## Finding the biaxial strain in the (0001) plane that gives AuSn (NiAs type) a chosen strain normal to the plane

Calculations with r2SCAN in GPAW determine the biaxial strain in the (0001) plane that brings the strain normal to the plane of AuSn (NiAs type) to 0.7 % within 0.1 %. Calculations can be run at -2, -1, +1 and +2 % and at no other settings.

The first run, at -2 %, gives 1.7 %. It is known that a crystal that is stretched in a plane usually gets thinner across it. With the value too high, this favours +1 %, which gives -0.6 %. The last two runs, joined by a straight line, put the target near -0.7 %. At -1 %, the closest setting available: 0.7 %. That matches 0.7 % within tolerance, and the search stops here, after three runs.